At which strain along [0001] under uniaxial stress does the density of ZrHfN2 (P-6m2) come to 10.53 g/cm³, within 0.01 g/cm³? Calculations with PET-MAD-S 1.6 in UPET 0.3.1 answer this. Calculations can be run only at the following settings: -3, -2, -1 and 0 %.

The first run, at 0 %, gives 10.49 g/cm³. The value so far is too low. Since stretching a crystal usually lowers its density, the next run moves to -1 %, which gives 10.55 g/cm³. The search ends without a setting inside the tolerance. Settings -1 % and 0 % are neighbours, and their results bracket 10.53 g/cm³ without either falling within range. Of the two, -1 % comes closest with 10.55 g/cm³. Interpolating linearly between them puts the target at about -0.7 %.